The question is at what biaxial strain in the (0001) plane the mean nearest-neighbour distance of AlBPN (P-6m2) equals 1.855 Å, give or take 0.004 Å. Each run is a PET-OMat-S+D3(BJ) calculation in UPET. Only a fixed set of settings can be run here: -2, -1, 0, +1 and +2 %.

The first run, at 0 %, gives 1.819 Å.

The value so far is too low. Since stretching a crystal usually moves its atoms apart, the next setting to try is +2 %. It gives 1.855 Å.

That is within the tolerance, so the search stops here.